The question is at which biaxial strain in the (0001) plane the density of states near the Fermi level of Ni2AsP (P-6m2) reaches 0.566 states/eV per atom, within 0.005 states/eV per atom. This can be answered with calculations using PBEsol in Elk 10.4.9. Of all the settings one might want, only 0, +1, +2 and +3 % can actually be computed.

I started at 0 %, which gives 0.496 states/eV per atom.

The first run used a setting at one end of the range, and its value came out too low. That leaves only the settings on one side, so the next run uses +2 %. It gives 0.565 states/eV per atom. This result is close enough to 0.566 states/eV per atom, and the search ends after two runs.